**Screening of crystals that contain oxygen for a target maximum zone-centre phonon frequency without LO shift**

Among 10 crystals that contain oxygen, one with a maximum zone-centre phonon frequency without LO shift of 1039.6 cm⁻¹, within 10.0 cm⁻¹, is to be found. Candidates are calculated one at a time with PBEsol in the unnamed plane-wave code.

The candidates and their mean nearest-neighbour distance, taken from earlier calculations:

```
candidate   structure  mean nearest-neighbour distance (Å)
MgHf2ZnO6          R3                               2.0307
AlMoO4           Cmmm                               1.8958
Ca2SnO4          Imma                               2.1291
ThTi2O6          C2/m                               1.9335
BaSrZr2O6       Fm-3m                               2.2502
Ca3Ta2O8         R-3m                               1.9433
BaW2O6           C2/m                               1.9864
BaGe2PbO6      P4/mmm                               2.0907
Mg2GaIn3O8       R-3m                               2.0451
ZnSi2GeO7          C2                               1.6805
```

Among crystals that contain oxygen, a larger mean nearest-neighbour distance has mostly gone with a lower maximum zone-centre phonon frequency without LO shift in earlier results. The choice is guided by this. For MgHf2ZnO6, taken first, the maximum zone-centre phonon frequency without LO shift is 656.7 cm⁻¹. The value lies below the target. A smaller mean nearest-neighbour distance is therefore sought, and ZnSi2GeO7, at 1.6805 Å, gives 1043.5 cm⁻¹. With this, a crystal matching the target of 1039.6 cm⁻¹ is identified. The search ends here.